Tuning the density of Zn2Si (antifluorite) by biaxial strain in the (001) plane

The aim is to find the biaxial strain in the (001) plane that brings the density of Zn2Si (antifluorite) to 5.511 g/cm³ within 0.003 g/cm³, using LDA calculations performed in SIESTA 5.4.2. The available runs are restricted to the settings -2, -1, 0, +1 and +2 %.

The first run, at 0 %, gives 5.555 g/cm³. As the current value is too high and stretching a crystal usually lowers its density, the search moves to +2 %. The result there is 5.503 g/cm³.

Because the target falls between the results for 0 % and +2 %, the calculation is repeated at +1 %, between them, giving 5.511 g/cm³. This lies within the tolerance, and the search is complete after three runs.